**Setting the mean nearest-neighbour distance of NaNb2FeO6 (P4/mmm) by varying the pressure**

We search for the pressure at which the mean nearest-neighbour distance of NaNb2FeO6 (P4/mmm) equals 2.136 Å within 0.002 Å, using PBE in VASP. Runs can only be done at 0, 2.5, 5 and 10 GPa. Nothing in between is available.

We start at 10 GPa and obtain 2.112 Å. The value so far is too low. Since pressure usually brings the atoms closer together, the next run moves to 5 GPa, which gives 2.128 Å. The linear estimate from the last two runs puts the target near 2.5 GPa. We run at 2.5 GPa, the closest setting, and obtain 2.136 Å. The target of 2.136 Å is met within the tolerance, and the search finishes after three runs.